This memo sets out a search for the share of S replaced by Se giving Cu3AsS4 (P-43m) a lattice parameter a of 5.228 Å within 0.010 Å, using PBEsol calculations in the unnamed plane-wave code. Runs are limited to 0, 25, 50, 75 and 100 %, and no intermediate settings are available.

The initial run was made at 50 % and gave 5.372 Å. This is too high, and a single run does not show which way to go, so a second run was made at 25 %. It gives 5.299 Å. A straight line through the last two runs suggests 1 %. The nearest setting that can be used is 0 %, giving 5.227 Å. That lies within tolerance, and no further runs are needed.